Finding the pressure that gives CsLuTi2O6 (Amm2) a chosen density

I wanted to know at which pressure the density of CsLuTi2O6 (Amm2) reaches 6.64 g/cm³, within 0.03 g/cm³. I answered this with calculations using SevenNet-l3i5 in SevenNet. My runs can be set up at 0, 1.5, 3, 4.5 and 6 GPa and nowhere else.

At 0 GPa, the first run gives 6.19 g/cm³. The current value is too low. From physics, pressure raises the density. The next setting is therefore 3 GPa, and there the value is 6.54 g/cm³.

Drawing a straight line through the last two points puts the target at about 3.9 GPa. At 4.5 GPa, the closest available setting, the result is 6.65 g/cm³. With this result the search is finished, after three runs in total.